The target for ZrHfN (Cmmm) is a volume per atom of 14.94 Å³, within 0.05 Å³. The setting to find is the pressure, and PBEsol calculations in Quantum ESPRESSO 7.5 are used for it. The choice is limited to 0, 4, 8 and 16 GPa. Settings in between can't be run.

At 16 GPa, the result is 14.36 Å³. We are too low at the moment. Since pressure lowers the volume per atom, 4 GPa is the sensible next step. It comes out at 15.10 Å³. The last two runs, joined by a straight line, point to about 6.6 GPa. So the next run is at 8 GPa, the nearest setting available, and it gives 14.84 Å³. The search ends without a match. The target of 14.94 Å³ falls between the results for 4 GPa and 8 GPa, two neighbouring settings, and neither result is close enough. 8 GPa comes nearest with 14.84 Å³. Interpolating linearly puts the target at about 6.5 GPa.